Screening films with (110) faces by ionisation energy

The aim is to find which of 9 films with (110) faces has an ionisation energy of 4.904 eV to within 0.070 eV. Candidates are taken one at a time and calculated with PW91 in Quantum ESPRESSO. Before these calculations, the structures were relaxed with a different method, PBE.

Earlier calculations provide the band gap of every candidate, as summarized in the following table.

| candidate | crystal structure | film | band gap (eV) |
|---|---|---|---|
| NbN(110) | I4_1md | 5.1 Å | 0.15 |
| GeSn(110) | zinc blende | 11.0 Å, H-capped | 0.27 |
| Cs2PtBr6(110) | – | 8 Å, Br at the surface | 1.66 |
| Li5Zn7In2P7(110) | – | 14 Å, In at the surface | 0.83 |
| LiZnP(110) | – | 14 Å, Li at the surface | 1.14 |
| SiGe(110) | zinc blende | 11.9 Å, H-capped | 1.04 |
| Cs2PtI2Br4(110) | – | 8 Å, I at the surface | 1.01 |
| PbS(110) | rock salt | 4.3 Å | 1.75 |
| MgSiN2(110) | I-42d | 4.9 Å | 1.99 |

Earlier results for films with (110) faces show that those with a larger band gap mostly also have a higher ionisation energy. We used this to guide the choice of candidates.

Our first candidate, NbN(110), gives an ionisation energy of 3.042 eV. Too low, so we move to a larger band gap. The candidate LiZnP(110) has 1.14 eV and gives 4.157 eV. A linear estimate from the last two results gives a band gap of about 1.80 eV. The closest remaining candidate is PbS(110), at 1.75 eV. It gives 4.858 eV. With 4.858 eV, PbS(110) is within tolerance, so it is the answer. In total we needed three runs.